## Finding a specified minimum direct gap among crystals that contain tin

The question is which of 11 crystals that contain tin has a minimum direct gap of 5.71 eV, within 0.20 eV. We calculate the minimum direct gap for one candidate at a time, with PBE0@PBE in GPAW. Before these calculations, all structures were relaxed with PBE. Before the search, the mean atomic mass of each candidate is available. The values are these:

| candidate | mean atomic mass (u) |
|---|---|
| GeSn2N4 (I-42d) | 52.3 |
| Ge2SnTe2S (Cm) | 91.9 |
| Sn3PO4F3 (R3) | 46.2 |
| ZnSnN2 (Pna2_1) | 53.0 |
| Rb2SnF6 (P-3m1) | 44.8 |
| Cd2SnO4 (spinel) | 58.2 |
| GeSnO4 (Pnc2) | 42.6 |
| Ca2ZrSnO6 (P4/mmm) | 38.6 |
| SnC3 (P-4m2) | 38.7 |
| Zn4SiGeSn2N8 (P1) | 44.5 |
| SiSnCO6 (P2) | 28.3 |

Among crystals that contain tin, a higher mean atomic mass mostly goes with a smaller minimum direct gap, as earlier results show. We use this to choose which candidate to calculate.

The first candidate is Rb2SnF6. Its minimum direct gap comes out as 8.28 eV.

We are above the target and go to a higher mean atomic mass: the calculation for Cd2SnO4, with a mean atomic mass of 58.2 u, yields 2.19 eV.

A straight line through the two latest points gives a mean atomic mass of about 50.5 u. The nearest candidate left is GeSn2N4 (52.3 u), which gives 2.04 eV.

Against expectation, the value for GeSn2N4 moved away from the target. We keep in mind that the mean atomic mass is only a rough guide and carry on. We are below the target and go to a lower mean atomic mass: the calculation for Sn3PO4F3, with a mean atomic mass of 46.2 u, yields 5.67 eV.

That meets the target of 5.71 eV, so the search stops with this crystal.